This part searches for a value of the strain along [001] under uniaxial stress that brings the minimum direct gap of ZrHfO4 (P-4m2) to 4.06 eV. Results within 0.01 eV count as a match. The method is PW91, and the program is Quantum ESPRESSO. The set of possible settings is -3, -2, -1 and 0 %, and no others can be run.

The first calculation is at 0 %. The result is 4.35 eV. A value above the target at the end of the range leaves only one direction open. The run with -1 % comes next and gives 4.30 eV. The result is closer to the target, but not close enough. I continued in the same direction to -2 %. There the result is 4.18 eV. A straight line through the last two runs reaches the target at about -3.0 %. The nearest available setting is -3 %. It gives 4.05 eV. The target of 4.06 eV is met within the tolerance. The search took four runs.